Finding the biaxial strain in the (001) plane at which Ba2TiRuO6 (P4/mmm) attains a chosen density

Using PBEsol in VASP, I searched for the biaxial strain in the (001) plane at which the calculated density of Ba2TiRuO6 (P4/mmm) equals 6.936 g/cm³ to within 0.009 g/cm³. Calculations can be carried out only at the following settings: -1.5, -1, -0.5 and 0 %.

The initial calculation at 0 % resulted in 6.915 g/cm³. It is known that stretching a crystal usually lowers its density. As my value so far was too low, I moved to -1 %, where the calculation gave 7.007 g/cm³. I next ran at -0.5 %, between -1 % and 0 %, whose results bracket the target. This gave 6.961 g/cm³. Neither -0.5 % nor 0 % brought the result within the tolerance, although these adjacent settings bracket the target of 6.936 g/cm³. The best of the two is 0 %, at 6.915 g/cm³. By linear interpolation, the target would be met at approximately -0.23 %.